At which strain along [010] under uniaxial stress does Fe5Co2Ni3 (P2/m) have a uniaxial stress of -1.455 GPa, to within 0.300 GPa? Calculations with PET-OMat-S in UPET are used to answer this. At present, the calculations can be carried out at -2, -1, +1 and +2 % only.

The first run, at +1 %, gives 1.063 GPa. Our value at this stage is too high, and more stretching needs more tensile stress. The next setting is therefore -2 %, with a result of -3.466 GPa. A straight line through the last two runs reaches the target at about -0.7 %. The nearest available setting is -1 %, which gives -1.438 GPa. With this result inside the tolerance, no further runs are needed.